### Searching among crystals of four elements for a given maximum zone-centre phonon frequency without LO shift

The task is to find, among 14 crystals of four elements, one whose maximum zone-centre phonon frequency without LO shift is 176.2 cm⁻¹ within 20.0 cm⁻¹. Candidates are calculated one by one with PET-OMat-S, using UPET. The table that follows lists the volume per atom of each candidate, taken from earlier calculations.

```
candidate    structure  volume per atom (Å³)
K2InCoF6         Fm-3m                16.294
Ta2NbSi2Ge4       C222                15.879
TiVWN3            Imm2                 9.643
Ta4NbCrC4         C2/m                12.497
Co2Ni2Si7Sn       Fmm2                13.888
HfTi2WO8          Cmm2                11.643
Ga4InSb2As3       Imm2                27.410
Y2Sc3InAs6          Cm                22.678
ZnCd3Te3Se         R3m                32.987
Al6Ni2CuPt3       Cmmm                13.690
LiNbMoO6            R3                12.315
Mn3Pd3AsP2         P-6                14.713
YAlGaN3           Imm2                11.155
BaMnBiP         I4/mmm                27.525
```

In the search that follows, one guide is the trend seen earlier for crystals of four elements: where the volume per atom is larger, the maximum zone-centre phonon frequency without LO shift is mostly lower. We begin with BaMnBiP, which gives 290.3 cm⁻¹. Above the target as it is, this result calls for a crystal with a larger volume per atom. The choice falls on ZnCd3Te3Se, with 32.987 Å³, which gives 180.3 cm⁻¹. Since this falls within the tolerance, the search is complete and this crystal is the answer.